The task is to find the biaxial strain in the (010) plane that gives Si3Ge (Pmn2_1) a mean nearest-neighbour distance of 2.348 Å, to within 0.002 Å. The mean nearest-neighbour distance is calculated with PBEsol in GPAW 26.7.0. Only the settings -1.5, 0, +1.5 and +3 % can be computed.

Starting at 0 %, we obtain 2.364 Å. At this stage the value is too high. Because stretching a crystal usually moves its atoms apart, the search moves to -1.5 %. The result is 2.349 Å. The result falls within the tolerance around the target. The search is complete after two runs.